## Screening films that contain nitrogen for a target ionisation energy

The question here is which of 13 films that contain nitrogen has an ionisation energy of 3.76 eV, within 0.10 eV. The ionisation energy is calculated one candidate at a time with PBE in VASP. The following table lists the mean nearest-neighbour distance of each candidate, taken from earlier calculations.

```
candidate	crystal structure	film	mean nearest-neighbour distance (Å)
ScAlInN3(001)	–	13 Å, In at the surface	2.12
ZrSiN2O(010)	Cc	8.6 Å	1.72
Ge3N4(0001)	P6_3/m	4.7 Å	1.80
YScInN3(110)	–	10 Å, Y at the surface	2.26
ScAlN2(110)	P4/mmm	6.5 Å	2.08
AlGaPN(11-20)	P3m1	10.6 Å	2.00
AlGaIn2N4(11-20)	P3m1	8.4 Å	1.95
AlIn5N6(10-10)	P31m	10.5 Å	2.04
GaIn2N3(100)	Cmc2_1	15.6 Å	2.03
NbNO(110)	I4_1md	7.0 Å	1.88
Sc2GaN3(010)	Immm	9.0 Å	2.17
AlBN2(010)	Cm	8.2 Å	1.57
Ga3AlN4(11-20)	P3m1	8.0 Å	1.89
```

Earlier results for films that contain nitrogen show that those with a larger mean nearest-neighbour distance mostly have a lower ionisation energy. This guides the choice of the next candidate. The search begins with Ge3N4(0001). Its calculated ionisation energy is 6.11 eV. The result lies above the target. We therefore move to a larger mean nearest-neighbour distance and calculate Sc2GaN3(010) (2.17 Å), which yields 4.05 eV. Following a straight line through the last two results, the target should lie near a mean nearest-neighbour distance of 2.22 Å. The closest remaining candidate, YScInN3(110) at 2.26 Å, gives 3.71 eV. The search is complete after three runs, with this crystal as the result.